**Phonon-limited electron mobility at 300 K of AlBN2 (R3m) as a function of biaxial strain in the (11-20) plane**

The task is to find the biaxial strain in the (11-20) plane at which the phonon-limited electron mobility at 300 K of AlBN2 (R3m) reaches 258.10 cm²/(V s), within 2.00 cm²/(V s). PBEsol calculations in Quantum ESPRESSO provide the answer. The mobility also draws on other calculations: HSE06 bands from VASP, and GGA electron–phonon couplings from Quantum ESPRESSO. The available runs cover -3, -2, -1 and 0 % and no settings in between.

The first run, at 0 %, gives 267.30 cm²/(V s). The search opens at the extreme end of the range, and the result there is too high. That leaves settings on one side only. We run -2 % next and obtain 256.93 cm²/(V s). This is close enough to 258.10 cm²/(V s) to meet the tolerance, so no further runs follow.